Using PW91 in VASP, we look for the biaxial strain in its plane at which the ionisation energy of CoBrCl (single layer) equals 6.14 eV to within 0.01 eV. Keep in mind that calculations are available only at 0, +0.5, +1 and +1.5 %, so the answer has to be one of these settings.

A first run at +1 % gives 6.20 eV. Since the result lies above the target and a single run shows no trend, we add a run at +1.5 %. It gives 6.23 eV.

From the last two runs, a linear estimate gives roughly 0.00 %. The closest available choice is 0 %, where we find 6.14 eV. The result lies within the tolerance, and we are done.